The question is at which strain along [001] under uniaxial stress the mean nearest-neighbour distance of Si14GeSn (P-42m) reaches 2.3777 Å, within 0.0010 Å. I answer it with r2SCAN calculations in VASP. I can run the calculations only at the following settings: 0, +1.5, +3 and +4.5 %.

I begin with a run at +1.5 % and obtain 2.3838 Å. So far the value is too high. It is known that stretching a crystal usually moves its atoms apart. I therefore choose 0 % as the next setting and obtain 2.3774 Å. This is close enough to 2.3777 Å, so no further run is needed. Interpolating between the runs, I would expect exactly 2.3777 Å at about +0.07 %.